This entry searches 13 crystals that contain oxygen for a band gap of 2.69 eV within 0.20 eV. Each candidate is calculated in turn with PBE+D3(BJ) in the unnamed code. Earlier calculations give the volume per atom of each candidate, listed below.

```
candidate  structure  volume per atom (Å³)
SiO2          P6_3mc                   9.6
OsO2       CdI2 type                  11.3
TiO2            Pbcn                  10.3
Ag2O           Pn-3m                  17.9
SnO2            R-3m                  13.0
Tl2Te2O        P-3m1                  24.8
CaC4O4      I4_1/amd                  13.7
PbO2          rutile                  14.5
SnO           Pmn2_1                  18.7
LaTaNO2         Imma                  13.1
SiO2          rutile                   7.9
Al2O3           R-3c                   8.6
OF3            Im-3m                  11.7
```

Among crystals that contain oxygen, a larger volume per atom has mostly gone with a smaller band gap in earlier results. The choice of the next candidate relies on this, within crystals that contain oxygen only.

The search begins with Al2O3, whose band gap comes out at 6.07 eV.

Above target, so a larger volume per atom is needed. PbO2, at 14.5 Å³, gives 0.05 eV.

A linear estimate through the last two points gives a volume per atom of about 11.9 Å³, so OF3, at 11.7 Å³, is next. It yields 0.00 eV.

Contrary to the rule of thumb, OF3 moves the result away from the target, which shows that the volume per atom is not the only factor. The search continues. The next candidate, SiO2 (P6_3mc), has a smaller volume per atom of 9.6 Å³ and gives 6.16 eV.

The result exceeds the target. Next is OsO2, whose volume per atom is larger at 11.3 Å³, and it gives 0.00 eV.

Linear estimate: a volume per atom of about 10.6 Å³. The nearest remaining candidate, TiO2 (10.3 Å³), gives 2.67 eV.

The search stops here, since this crystal meets the target. Total: six runs.